Which of 8 crystals that contain zirconium has a formation energy of -0.6000 eV/atom, within 0.0900 eV/atom? The formation energy is calculated with PBE in CP2K, one candidate at a time. The volume per atom of each candidate is known from earlier calculations:

| candidate | volume per atom (Å³) |
|---|---|
| ZrNb3 (P2/m) | 19.16 |
| ZrSiGePbO8 (P2) | 11.18 |
| Zr2Hf2Nb2C3N3 (Pm) | 11.96 |
| ZrHf4N5 (R-3m) | 11.73 |
| Zr4CoPt3Si4 (Pm) | 16.10 |
| Mg2ZrSiO6 (R3) | 10.35 |
| Zr2HfTiO8 (I-4) | 11.25 |
| Zr3W2Si3 (P6_3/mcm) | 17.14 |

The search relies on a trend seen in earlier results for crystals that contain zirconium. Those with a larger volume per atom mostly have a higher formation energy. For a start, ZrHf4N5 is taken. Its formation energy is -1.8633 eV/atom. Too low. The search moves to a larger volume per atom and takes Zr4CoPt3Si4 (16.10 Å³). Its result is -1.0888 eV/atom. The last two results, on a straight line, point to a volume per atom of about 18.86 Å³. Among those left, ZrNb3 is closest with 19.16 Å³. Its result is 0.0600 eV/atom. By a linear estimate from the last two results, the target lies near a volume per atom of 17.40 Å³. The closest candidate left is Zr3W2Si3 (17.14 Å³). It gives -0.6452 eV/atom. This crystal is the one that was looked for, and the search ends after four runs.